The strain along [100] under uniaxial stress at which the volume per atom of MnCdTeSe (Cm) reaches 28.61 Å³, within 0.01 Å³, is determined from calculations with PBEsol in the unnamed plane-wave code. The set of settings for which runs are possible is limited to -1.5, -0.75, 0, +0.75 and +1.5 %.

The first calculation, at -0.75 %, gives 28.54 Å³. It is known that stretching a crystal usually gives it more volume. With the value so far too low, 0 % was therefore calculated next, giving 28.61 Å³. The result therefore agrees with the target of 28.61 Å³ within the tolerance, so no further runs were made. In total, two runs were required.